ZrHfO4 (P-4m2): minimum optical phonon frequency as controlled by biaxial strain in the (001) plane

The aim is to find the biaxial strain in the (001) plane at which ZrHfO4 (P-4m2) has a minimum optical phonon frequency of 106.75 cm⁻¹ (tolerance 2.00 cm⁻¹). Calculations were run with LDA in VASP 6.6.1. The available settings are limited to -1.5, -0.75, 0, +0.75 and +1.5 %.

The first run, at 0 %, gives 118.04 cm⁻¹. Being too high, the first result leaves the direction open. A second run at +0.75 % returns 105.74 cm⁻¹. As this is close enough to the target of 106.75 cm⁻¹, no further runs were needed.